The target is a maximum zone-centre phonon frequency without LO shift of 78.3 cm⁻¹ for Cs3I2Br (I4/mmm), with a tolerance of 0.5 cm⁻¹. The setting varied is the biaxial strain in the (001) plane. Each run uses PBEsol in Quantum ESPRESSO 7.5. Calculations are available only at -2.25, -1.5, -0.75 and 0 %.

The starting point is 0 %. There the value is 72.4 cm⁻¹.

The first run used an extreme setting. Its value was too low. Only settings on one side remain. The next run uses -1.5 %. It gives 78.5 cm⁻¹.

The result matches the target of 78.3 cm⁻¹ within the tolerance. No further run is needed.